We look for the biaxial strain in the (001) plane that brings the volume per atom of CaIn2Si2 (P4mm) to 26.71 Å³ (tolerance 0.06 Å³), using PBEsol in GPAW. Runs are possible only at -1, 0, +1 and +2 %.

The first try uses 0 % and yields 27.06 Å³. The current result is too high. It is known that stretching a crystal usually gives it more volume. This points to -1 %, which gives 26.68 Å³. The result is close enough to the target of 26.71 Å³. The search stops here. By interpolation between the runs, exactly 26.71 Å³ would lie near -0.92 %.